Which of these 9 crystals of four elements has a transverse speed of sound of 2.2 km/s, within 0.1 km/s? We calculate the transverse speed of sound one candidate at a time with HSE12s in the unnamed plane-wave code.

We already have the volume per atom for all candidates from earlier calculations. Here they are.

```
candidate	structure	volume per atom (Å³)
AlGaAu2O4	R-3m	11.4
Ga2Cu2Te3S	C2	25.3
AlGaCu2O4	R-3m	10.3
YScAg2S4	Cmm2	20.6
Ga2Cu2TeS3	C2	21.0
Al4Co2RhRu	I4/mmm	12.0
GaCuTeS	Cc	23.1
LiCoIrSi	F-43m	10.9
Al4Co2AgRu	I4/mmm	12.7
```

We can use what is known for crystals of four elements. In earlier results, those with a larger volume per atom mostly had a lower transverse speed of sound, so that is how we pick.

The first candidate is Al4Co2AgRu, and its transverse speed of sound comes out as 4.0 km/s.

Since that is too high, we choose Ga2Cu2Te3S, with a larger volume per atom of 25.3 Å³, and obtain 2.3 km/s.

That matches the target 2.2 km/s within the tolerance, so this is the crystal we wanted.